The aim is to find the biaxial strain in the (0001) plane at which the density of Ga2AsP (P3m1) reaches 4.721 g/cm³, within 0.009 g/cm³. Calculations with PBEsol in VASP answer this. The search is restricted to 0, +0.8, +1.6 and +2.4 %, since runs are possible at these settings alone.

The search begins at 0 %, which gives 4.777 g/cm³. The value obtained so far was too high. It is known that stretching a crystal usually lowers its density. The next run therefore used +1.6 %, on the side this points to. It gave 4.654 g/cm³. Following a straight line through the two latest results, the target should lie near +0.73 %. The run is made at +0.8 % and yields 4.715 g/cm³. This value is within the tolerance. The search ends after three runs.